## Adjusting the strain along [100] under uniaxial stress to set the minimum direct gap of Mo4Se7S (Pm)

The aim was to find the strain along [100] under uniaxial stress that brings the minimum direct gap of Mo4Se7S (Pm) to 1.049 eV, within a tolerance of 0.005 eV, on the basis of rVV10 calculations carried out in Quantum ESPRESSO 7.5. Prior to these calculations, all structures were relaxed with PBE+D3(BJ). Runs can be carried out only at -2.4, -1.2, 0, +1.2 and +2.4 %, with no intermediate settings.

A first calculation at 0 % gives a value of 1.032 eV.

With the value below the target and only one point available, we added a run at +1.2 %, which yields 1.052 eV.

With this result inside the tolerance, the search stops, having taken two runs in total.